Which of these 15 crystals of space group I4/mmm has an elastic constant C12 of 141 GPa, within 8 GPa? To find out, I calculate the elastic constant C12 for one candidate at a time with SevenNet-0 in SevenNet 0.13.0.

Earlier calculations give the volume per atom for every candidate, as follows:

| candidate | volume per atom (Å³) |
|---|---|
| Ba3Y2O5F2 | 18.8 |
| Zr2NbO6 | 11.1 |
| Sc2TeO2 | 16.6 |
| Sc2SO2 | 14.2 |
| SrCaBi | 37.1 |
| Ca2ZnCl2O2 | 16.8 |
| Ti3Cu2 | 15.1 |
| CaMg2Sn2S5 | 22.4 |
| ThGeTe | 27.5 |
| Hf2TaC3 | 12.0 |
| Ce2InO2 | 21.1 |
| Mg4CuS5 | 17.2 |
| Li2Ta2PbO7 | 12.3 |
| NaYBi | 33.6 |
| TaW2Mo2 | 16.6 |

The choice was guided by earlier results for crystals of space group I4/mmm, where those with a larger volume per atom mostly had a lower elastic constant C12. The first calculation, for Ba3Y2O5F2, gave 70 GPa. The result lies below the target. The next candidate was Zr2NbO6, with a smaller volume per atom of 11.1 Å³, and it gave 207 GPa. The linear estimate from the last two results is a volume per atom of about 14.8 Å³. The remaining candidate nearest to that is Ti3Cu2, at 15.1 Å³, and it gave 146 GPa. Since that is close enough to 141 GPa, this crystal is the one the search was meant to find, and the search ends after three runs.